**The volume per atom of BP (zinc blende) as a function of biaxial strain in the (001) plane**

I looked for the biaxial strain in the (001) plane at which BP (zinc blende) has a volume per atom of 11.262 Å³, allowing 0.050 Å³ either way, and used PBEsol in Quantum ESPRESSO for every run. Runs can be done at -3, -1.5, 0, +1.5 and +3 % and at no other setting.

I started at 0 %, which gave 11.547 Å³. The value so far is too high. Since stretching a crystal usually gives it more volume, I moved to -1.5 %, which gave 11.281 Å³. Since this lies within the tolerance, no further runs were needed. The search took two runs in total.